The aim here is to find the thickness of a hydrogen-capped film with (110) faces at which SiGe (zinc blende) has an ionisation energy of 5.5 eV, to within 0.1 eV. The runs were done with HSE06 in VASP 6.6.1. Be aware that the structures were not relaxed with the same method. The relaxation was done earlier with PBE. Bear in mind that we can only look at 4, 7.9, 11.9 and 15.8 Å, since those are the settings for which runs can be done here.

The first run, at 15.8 Å, gives 4.8 eV. The first run sat at one end of the available settings and its value came out too low. That leaves only the settings on one side, so the next run uses 11.9 Å, which gives 4.9 eV. The last step went the right way but not far enough, so the next run is at 7.9 Å, further on. It gives 5.0 eV. The direction was right, but the step fell short. The next run, at 4 Å, gives 5.5 eV. This is within the tolerance of the target, so the search stops here after four runs.